# A target minimum direct gap among sheets that contain molybdenum

One at a time, 10 sheets that contain molybdenum are calculated with vdW-DF-C09 in SIESTA 5.4.2 until one gives a minimum direct gap of 1.09 eV within 0.05 eV.

As a starting point, the table below gives the mean nearest-neighbour distance of each candidate from earlier calculations.

```
candidate	form	mean nearest-neighbour distance (Å)
WMoO6	single layer	1.79
MoSe2	single layer	2.55
MoSnO5	2 layers	1.89
WMoSe4	single layer	2.55
Mo2Te3Se	single layer	2.65
WMoTe2S2	single layer	2.53
MoTe2	single layer	2.74
MoSeS	parallel, S over a hollow	2.46
ZnMoO4	single layer	1.85
MoO3	2 layers	1.78
```

For sheets that contain molybdenum, earlier results show that a larger mean nearest-neighbour distance mostly goes with a smaller minimum direct gap. This trend guides the choice of the next candidate.

The calculation for WMoTe2S2 comes first and returns 1.50 eV. Since the value is too high, MoTe2 is tried next, having a larger mean nearest-neighbour distance of 2.74 Å. It yields 1.12 eV. Matching the target of 1.09 eV, this crystal is the one sought, found after two runs.